Finding the pressure that gives LiCoO2 (R-3m) a chosen lattice parameter c

Suppose we need the lattice parameter c of LiCoO2 (R-3m) to be 14.0963 Å, within 0.0300 Å. We find the pressure that achieves this by calculating with PBE in GPAW 26.7.0 at one setting after another. The available settings are 0, 5, 10 and 15 GPa. Any answer therefore has to be one of these values.

We begin at 10 GPa and obtain 13.6653 Å. The result so far is too low. Since pressure usually shortens the lattice parameters, the next setting should lie on the side that corrects this, so we ran 5 GPa, which gave 13.8618 Å. Assuming the result changes linearly through the last two runs, the target lies at about -1.0 GPa. Using the nearest possible setting, 0 GPa, we obtain 14.0897 Å. The value is within the tolerance, which completes the search after three runs.